The aim is to determine at which pressure the mean nearest-neighbour distance of Si3N4 (I-43d) reaches 1.7490 Å, within 0.0008 Å. This is addressed with calculations at the vdW-DF-cx level in SIESTA. Calculations are available only at 0, 2, 4, 6 and 8 GPa.

Initially, a run is made at 6 GPa. It returns 1.7452 Å. So far the result is too low. It is known that pressure usually brings the atoms closer together. The search therefore moves to 4 GPa, and the result there is 1.7493 Å. This satisfies the tolerance. The search therefore ends, having required two runs in total.